## Screening crystals of space group P-3m1 for a chosen band gap

The task: find, among 11 crystals of space group P-3m1, a crystal whose band gap is 1.10 eV within 0.08 eV. We run PBEsol+D3(BJ) in GPAW 26.7.0, one candidate at a time.

The table shows the mean nearest-neighbour distance of every candidate, taken from earlier calculations.

```
candidate,mean nearest-neighbour distance (Å)
Ag2AuSb,2.83
BS,1.81
Ga3Cu2,2.44
BaCa2Sb2,3.17
Li6NCl3,2.23
CaMg2Sb2,2.88
La2O3,2.41
Mg3P2,2.55
Ag2AuSn,2.84
BaSr2Hg3,3.34
BaMg2Sb2,2.96
```

Among crystals of space group P-3m1, a larger mean nearest-neighbour distance has mostly gone with a smaller band gap in earlier results. That guides which candidate we try.

First up is Ag2AuSn, which gives 0.00 eV.

That is too low, so the next pick has a smaller mean nearest-neighbour distance: La2O3, at 2.41 Å. It gives 3.78 eV.

The linear estimate from the last two results is a mean nearest-neighbour distance of about 2.71 Å. Of those left, Ag2AuSb is nearest at 2.83 Å: 0.00 eV.

A straight line through the last two results puts the target at a mean nearest-neighbour distance of about 2.71 Å. The nearest remaining candidate is Mg3P2, at 2.55 Å, and it gives 1.05 eV.

This is the crystal we were after, found after four runs.